# A target longitudinal speed of sound among crystals with the Heusler structure

A longitudinal speed of sound of 5.3 km/s, within 0.1 km/s, is sought among 12 crystals with the Heusler structure. Candidates are calculated one after another with PET-OMat-S in UPET 0.3.1.

The table lists the candidates with their known mean atomic mass.

```
candidate,mean atomic mass (u)
CrAlFe2,47.67
Ta2VOs,150.77
Fe2CoRh,68.38
Al2NiRu,53.43
Ti2AlMo,54.67
NaLi2P,16.96
AlRu2Mo,81.27
LiIn2Ir,107.20
MnFe2Ge,59.81
Al2CuRh,55.10
Ti2PtMo,96.69
TiTaRu2,107.74
```

Earlier results for crystals with the Heusler structure suggest a rule. A higher mean atomic mass mostly comes with a lower longitudinal speed of sound. Candidates were chosen with this in mind.

The first calculation, for NaLi2P, gives 6.4 km/s. The result is above the target. So the next candidate has a higher mean atomic mass: MnFe2Ge, at 59.81 u. It gives 6.5 km/s. MnFe2Ge does not follow the rule of thumb. Its result lies further from the target. Other factors besides the mean atomic mass play a part. The search continues. With the result too high, the search moved to a higher mean atomic mass: TiTaRu2 (107.74 u), which gave 5.3 km/s. This crystal is the one sought. The search needed three runs in total.